**Locating a crystal with a specified effective electron mass among crystals that contain sulfur**

This search aimed to find, among 11 crystals that contain sulfur, one whose effective electron mass came within 0.010 mₑ of 0.218 mₑ. Each candidate was calculated in turn with LDA using CP2K 2026.2. The structures used here had previously been relaxed with r2SCAN.

Before the search, the band gap of every candidate was available from earlier work, and these values were tabulated as follows.

```json
[
  {"candidate": "Al4Cd2S7O", "structure": "R3m", "band gap (eV)": 0.765},
  {"candidate": "CaMg2ZnCd2S6", "structure": "Cm", "band gap (eV)": 1.814},
  {"candidate": "MnSO4", "structure": "Cmcm", "band gap (eV)": 1.444},
  {"candidate": "Cd5Se2S3", "structure": "Cm", "band gap (eV)": 0.499},
  {"candidate": "Zn5Se2S3", "structure": "Cm", "band gap (eV)": 1.430},
  {"candidate": "Cd2SeS", "structure": "I2_12_12_1", "band gap (eV)": 0.482},
  {"candidate": "In3BiS6", "structure": "P2_1/m", "band gap (eV)": 1.409},
  {"candidate": "Mg5SeS4", "structure": "Imm2", "band gap (eV)": 2.563},
  {"candidate": "Zn6TeS5", "structure": "C2", "band gap (eV)": 1.420},
  {"candidate": "Mg3CdTeS3", "structure": "P3m1", "band gap (eV)": 0.701},
  {"candidate": "MgZn5TeSe3S2", "structure": "Pm", "band gap (eV)": 0.635}
]
```

The choice was guided by earlier results for crystals that contain sulfur, in which a larger band gap mostly went with a larger effective electron mass.

For the first candidate, In3BiS6, the calculation gave an effective electron mass of 0.405 mₑ.

As the result lay above the target, Al4Cd2S7O was taken next for its smaller band gap of 0.765 eV, and it gave 0.210 mₑ.

After two runs, Al4Cd2S7O was found to meet the target with 0.210 mₑ.